Which of 11 crystals of space group Pm-3m has a minimum direct gap of 4.9 eV, within 0.1 eV? The minimum direct gap is calculated with PBE in FLEUR MaX-R8.1, one candidate at a time. The crystal structures were relaxed beforehand with PBEsol.

The following table gives the mean atomic mass, known in advance, for all candidates:

```
candidate  mean atomic mass (u)
Ba3SrTe4                 126.25
Li3ClO                    14.45
Pb4SeS3                  125.49
Mg3TeC                    42.51
Mg3BiH3                   40.70
Ca3SbAs                   63.38
K3TeF                     52.78
Ca3PCl3                   36.79
Mg3SbH3                   28.24
Ca3BiN                    68.64
Mg3AsH3                   21.55
```

We rely on a trend seen in crystals of space group Pm-3m. There, the minimum direct gap is mostly smaller when the mean atomic mass is higher. The trend applies only to crystals of space group Pm-3m. The search begins with Mg3AsH3. The result is 2.3 eV. The result is below the target, so we pick a crystal with a lower mean atomic mass. This is Li3ClO, with 14.45 u. It yields 4.9 eV. The result matches the target within the tolerance. The search ends with this crystal after two runs.